# Selecting crystals that contain magnesium by mean nearest-neighbour distance

Which of 10 crystals that contain magnesium has a mean nearest-neighbour distance of 2.150 Å, within 0.030 Å? The mean nearest-neighbour distance is calculated with SevenNet-l3i5+D3(BJ) in SevenNet, one candidate at a time. The mean atomic mass of each candidate is known in advance:

```
candidate,mean atomic mass (u)
MgZn3O4 (Pm-3m),35.56
Mg3ZnSi2Ge2O12 (P1),26.59
Mg3ZnO4 (P-6m2),25.29
Mg4Si3GeN8 (P1),22.89
MgCd2Sn3O6 (P4mm),58.44
Mg3ZnO4 (R-3m),25.29
Na2MgPb (P6_3/mmc),69.37
MgTiO3 (P4mm),24.03
Mg2PBr (R3m),39.87
MgHf2CdO6 (R3),58.97
```

The search draws on a trend seen earlier for crystals that contain magnesium: a higher mean atomic mass mostly comes with a larger mean nearest-neighbour distance.

We start with Na2MgPb: 3.090 Å.

Since the value is above the target, the next candidate has a lower mean atomic mass: Mg3ZnSi2Ge2O12 at 26.59 u, giving 1.757 Å.

Linear estimate from the last two results: a mean atomic mass of about 39.20 u. Nearest remaining candidate: Mg2PBr (39.87 u). Result: 2.469 Å.

A straight line through the last two results puts the target at a mean atomic mass of about 33.92 u. Of the remaining crystals, MgZn3O4 comes nearest (35.56 u) and gives 2.142 Å.

This is the crystal the search was looking for.